## Screening crystals that contain sodium by band gap

Which of 15 crystals that contain sodium has a band gap of 3.994 eV, within 0.200 eV? We calculate the band gap with HSE06 in VASP 6.6.1, one candidate after another. We use crystal structures that were relaxed beforehand with PBE. Each candidate comes with a known mean atomic mass, collected in the table below.

```
candidate	structure	mean atomic mass (u)
Na2AlGaSi4O12	C2	22.4
NaNbO3	R3c	32.8
NaMgF3	cubic perovskite	20.9
Na2BrF	P4/mmm	36.2
Na2TiNiO4	P2/m	27.1
Na5Br4Cl	I4/mmm	47.0
Na3I2Cl	P-3m1	59.7
NaHf2BiO6	P4mm	68.5
NaHO	Cmcm	13.3
NaCrP2S7	C2	32.9
K4NaCl5	C2/m	35.7
Na2YAuF6	Fm-3m	44.6
Na2YAuI6	Fm-3m	109.3
NaBiS2	I4_1/amd	74.0
Rb3NaLi4S4	P-43m	36.3
```

Earlier results for crystals that contain sodium show that those with a higher mean atomic mass mostly have a smaller band gap. This guides the choice of candidates.

For the first candidate, Na5Br4Cl, the calculation yields 5.399 eV. This is too high, so we turn to a crystal with a higher mean atomic mass: NaHf2BiO6, with 68.5 u, which gives 4.107 eV. The value lies within the tolerance, so this is the crystal in question and no further candidates need checking.